The aim of this search is the share of In replaced by Ga that brings the lattice parameter a of In2O3 (R-3c) to 5.351 Å within 0.030 Å. All runs use PET-OMat-S in UPET 0.3.1. I have set up calculations at 0, 25, 50, 75 and 100 % only. Settings between these values are not possible.

I started at 100 %, which gives 5.067 Å. First run: extreme setting, value too low. Remaining settings lie on one side. Run at 75 % gives 5.198 Å. Drawing a straight line through the last two results, I estimate the target at roughly 46 %. I ran the closest available setting, 50 %, and got 5.331 Å. That is close enough to the target of 5.351 Å, and the search ends here.